This search determines the biaxial strain in the (11-20) plane that brings the volume per atom of SiGe6Sn5 (P3m1) to 28.36 Å³ (tolerance 0.07 Å³). Each run is a GFN1-xTB calculation in tblite. Runs are available only at 0, +1, +2 and +3 %.

The first run, at +1 %, gives 27.83 Å³. The current value is too low, and stretching a crystal usually gives it more volume. This points to +3 % as the next setting. It gives 28.48 Å³. The target falls between +1 % and +3 %. A run at +2 % gives 28.14 Å³. Between the adjacent settings +2 % and +3 % the result crosses 28.36 Å³, yet neither run is within the tolerance. Of the two, +3 % is closer, giving 28.48 Å³. A linear estimate puts the crossing at about +2.6 %.